## Search among crystals that contain barium for a chosen mean nearest-neighbour distance

Among 12 crystals that contain barium, one is sought whose mean nearest-neighbour distance lies within 0.0200 Å of 2.6276 Å. Candidates are calculated one after the other, using PET-OMat-S in UPET. The mean atomic mass is available for all candidates before the search. The list follows.

| candidate | mean atomic mass (u) |
|---|---|
| Ba3Zr2O7 (I4/mmm) | 58.87 |
| K2BaGeO4 (I-4) | 44.02 |
| BaNi2GeSn (I4mm) | 89.21 |
| BaBiO3 (C2/m) | 78.86 |
| BaCo2CO (Fmmm) | 56.64 |
| BaZrO3 (I4/mcm) | 55.31 |
| BaSrTi2O6 (R3m) | 41.67 |
| BaZnO2 (P3_121) | 58.68 |
| BaMoS3 (P6_3/mmc) | 65.89 |
| Ba2HfO4 (I4/mmm) | 73.88 |
| BaFe2P2 (I4/mmm) | 62.19 |
| BaRh2 (cubic Laves) | 114.38 |

Earlier results for crystals that contain barium show that a higher mean atomic mass mostly goes with a larger mean nearest-neighbour distance. This guides the choice of candidates.

First candidate: BaBiO3, with a mean nearest-neighbour distance of 2.3028 Å. The value falls short. Moving to a higher mean atomic mass, the next candidate is BaRh2 (114.38 u). It gives 2.9739 Å. A straight line through the last two results puts the target at a mean atomic mass of about 96.05 u. Of the candidates left, BaNi2GeSn comes nearest, with 89.21 u. It gives 2.6250 Å. The crystal meets the target. No further candidates are needed.